Target: a lattice parameter b of 4.184 Å for TiVMoN3 (Imm2), within 0.002 Å. Setting varied: pressure. Method: PBEsol in VASP. The data set covers 0, 3, 6 and 9 GPa and no other settings.

The search begins at 0 GPa, with a result of 4.194 Å. The last value was too high. It is known that pressure usually shortens the lattice parameters. The next run therefore uses 6 GPa, and the result is 4.172 Å.

The last two runs give a linear estimate of about 2.7 GPa. The next run is at 3 GPa, the nearest available setting. It gives 4.183 Å. This is close enough to 4.184 Å. The search is complete.